Search over pressure for a chosen volume per atom in Nd2TiZnO6 (P4/mmm)

Aim: find the pressure at which Nd2TiZnO6 (P4/mmm) has a volume per atom of 10.989 Å³, within 0.050 Å³. Calculations with PBEsol in VASP. The calculations can be done at 0, 5, 10 and 15 GPa and at no other settings.

Initial setting 0 GPa. Result: 11.642 Å³.

Value too high at this point. Because pressure lowers the volume per atom, the correction points toward 10 GPa. Run at 10 GPa: 11.102 Å³.

The step was in the right direction but fell short. At 15 GPa the result is 10.869 Å³.

The target 10.989 Å³ falls between the results of the neighbouring settings 10 GPa and 15 GPa. Neither is within tolerance. Best available: 10 GPa, 11.102 Å³. By linear interpolation the target would be reached near 12.4 GPa.